The search covers 12 crystals of two elements and stops at one whose density is 4.166 g/cm³, within 0.100 g/cm³. Calculations use MACE-MPA-0+D3(BJ) in MACE, one candidate per run. The mean atomic mass of each candidate is already known and is listed below.

| candidate | mean atomic mass (u) |
|---|---|
| Al4C3 (R-3m) | 20.57 |
| SnSe2 (P6_3mc) | 92.22 |
| TeO3 (R-3c) | 43.90 |
| Sc2O3 (P-3m1) | 27.58 |
| BAs (wurtzite) | 42.87 |
| CdS (wurtzite) | 72.23 |
| Zr3N4 (Fd-3m) | 47.10 |
| Ag2S (P2_12_12_1) | 82.60 |
| In2O3 (C2/m) | 55.53 |
| InTe (P-6m2) | 121.21 |
| GaP (R-3m) | 50.35 |
| ZnO (zinc blende) | 40.69 |

Earlier results for crystals of two elements show that those with a higher mean atomic mass mostly have a higher density. The search uses this to choose the next candidate. First calculated is InTe. Its density comes out as 5.711 g/cm³. Too high. The next candidate, Ag2S, has a lower mean atomic mass of 82.60 u and gives 7.638 g/cm³. Contrary to the rule of thumb, Ag2S lies further from the target, which shows that mean atomic mass alone does not decide. The search goes on. To lower the result, the search moves to a lower mean atomic mass, choosing Al4C3 (20.57 u). Its result is 2.998 g/cm³. The linear estimate from the last two results is a mean atomic mass of about 36.18 u. The closest remaining candidate is ZnO, with 40.69 u. It gives 5.556 g/cm³. Drawing a straight line through the last two results places the target near a mean atomic mass of 29.76 u. Next is Sc2O3 (27.58 u), which gives 4.164 g/cm³. With this value inside the tolerance, the crystal is the one sought, and the workflow finishes after five runs.